Choosing among crystals that contain zirconium by their formation energies

The task is to find, among 14 crystals that contain zirconium, one whose formation energy is -2.57 eV/atom to within 0.10 eV/atom. Each candidate is calculated separately with PBEsol in VASP. We begin from earlier calculations, which give the following volume per atom for the candidates.

```
candidate           volume per atom (Å³)
ZrHf7Si8 (Pmmm)                     17.1
ZrMnIn2Te4 (I-42m)                  29.5
Zr2HfO6 (P-3m1)                     10.7
ZrHf2NbO8 (Amm2)                    10.8
Li2ZrMoO4 (P-6m2)                    9.8
Ba2ZrSnO6 (Fm-3m)                   14.3
NaLaZr2O6 (Imm2)                    13.4
BaZrS2F2 (P4mm)                     17.3
ZrHfB2 (Pmc2_1)                     13.0
ZrPCl (P-4m2)                       20.8
ZrTi2GeO8 (I-4m2)                   11.6
ZrNbGe2 (Immm)                      17.5
ZrVSi2 (P4/mmm)                     16.7
ZrTiGe2O6 (Pmm2)                    13.1
```

For crystals that contain zirconium, earlier results show that volume per atom and formation energy mostly rise together: a larger volume per atom usually means a higher formation energy. The choice follows from this. The first candidate is ZrTiGe2O6, with a formation energy of -2.30 eV/atom. Since the value is too high, we choose ZrTi2GeO8, whose volume per atom is smaller, at 11.6 Å³. Its result is -2.62 eV/atom. No further crystals need to be checked, since this one is within the tolerance of the target.